## The biaxial strain in the (10-10) plane at which SiBPN4 (R3) reaches the wanted minimum direct gap

To find the biaxial strain in the (10-10) plane at which SiBPN4 (R3) has a minimum direct gap of 4.381 eV (within 0.020 eV), I did a series of PBEsol runs with VASP. I should mention that I'm limited to 0, +1.5, +3 and +4.5 %, and runs at any other setting aren't possible.

Starting at 0 %, I obtained 4.532 eV. The first run used a setting at one end of the range, and its result was too high. That leaves only the settings on one side, so I tried +1.5 % next, which gave 4.394 eV. That falls within the tolerance, so no further runs were needed.